# Tuning the film height of In2SeS (single layer) by biaxial strain in its plane

Which biaxial strain in its plane gives In2SeS (single layer) a film height of 5.348 Å within 0.020 Å? Calculations with CHGNet 0.3.0 in the chgnet package answer this. Runs are restricted to -1.5, 0, +1.5 and +3 %, with no intermediate settings possible.

Starting from 0 % gives 5.443 Å. With the value too high and only one point so far, the next calculation is placed at -1.5 %, which yields 5.543 Å. A straight line through the last two results puts the target near +1.4 %. We run the nearest available setting, +1.5 %, and get 5.341 Å. This is within the tolerance, so the search ends after three runs.

Table of all runs in chronological order:

```
strain (%)  height (Å)
0                5.443
-1.5             5.543
1.5              5.341
```